The question was at which pressure the mean nearest-neighbour distance of Hf2TiO6 (I4/mmm) comes to 2.125 Å, within 0.002 Å. We answered it with PET-OMAD-S calculations in UPET. No setting other than 0, 4, 8 and 12 GPa is accessible to the calculations.

A first calculation at 0 GPa yielded 2.136 Å.

So far the result is too high. It is known that pressure usually brings the atoms closer together. The search therefore moves to 8 GPa. There the value is 2.114 Å.

A straight line through the last two runs reaches the target at about 4.0 GPa. The nearest available setting is 4 GPa, which gave 2.124 Å.

This lies within the tolerance of the target value. No further runs are needed.